Selection of a crystal with a target band gap from crystals of space group Amm2

To find which of 9 crystals of space group Amm2 has a band gap of 1.43 eV within 0.06 eV, calculations with PBE+D3 in CP2K were carried out candidate by candidate. Relaxation of the crystal structures had been carried out with PBEsol before these calculations. The candidates are listed below together with their known mean atomic mass.

| candidate | mean atomic mass (u) |
|---|---|
| Sr3Ca3Zn2Au2 | 91 |
| Sr3Ca3ZnAu2Hg | 104 |
| Ag5PS4Cl2 | 64 |
| GaAl3As4 | 56 |
| Sr3Ca3Au2Hg2 | 118 |
| In4SbAs3 | 101 |
| Al2GaInSb4 | 91 |
| Al2GaInP4 | 45 |
| Al3InAs4 | 62 |

For crystals of space group Amm2, earlier results indicate that the band gap is mostly smaller where the mean atomic mass is higher. This was taken into account when the candidates were chosen.

1. The search was begun with Sr3Ca3Au2Hg2, for which 0.00 eV was obtained.
2. As the value fell short of the target, Ag5PS4Cl2, whose mean atomic mass is lower at 64 u, was calculated next and gave 1.40 eV.

The result matches the target of 1.43 eV, and the search among the crystals was ended.